For MoSeS (R3m), we look for the strain along [11-20] under uniaxial stress that gives a minimum direct gap of 1.57 eV within 0.01 eV. The minimum direct gap is calculated with PBE+D3(BJ), using VASP. For this question, the set of allowed settings is fixed: -2, -1, 0, +1 and +2 %.

Starting at -1 %, the calculation gives 1.70 eV. Too high. A single run does not say which way to change the setting, so the next run is at +1 %. It gives 1.62 eV.

A straight line through the last two runs reaches the target at about +2.3 %. The nearest available setting is +2 %, and it gives 1.57 eV. This lies within the tolerance around the target, and the search is complete after three runs.